This section describes a search for the biaxial strain in the (001) plane that brings the in-plane stress of AlIn4N5 (C2/m) to -3.5 GPa, with a tolerance of 0.7 GPa. All runs use PBEsol in VASP. Calculations can be performed only at -2, -1, +1 and +2 %.

At +2 %, a value of 6.3 GPa is obtained in the first run.

So far the result is too high. It is known that more stretching needs more tensile stress. The search is therefore moved to +1 %, and 3.3 GPa is obtained.

A straight line through the last two runs reaches the target at about -1.3 %. The nearest available setting, -1 %, is used next and gives -3.7 GPa.

This is within the tolerance around the target of -3.5 GPa, and the search is ended after three runs.

For reference, all runs are tabulated below in order of execution.

```
strain (%)  in-plane stress (GPa)
2                             6.3
1                             3.3
-1                           -3.7
```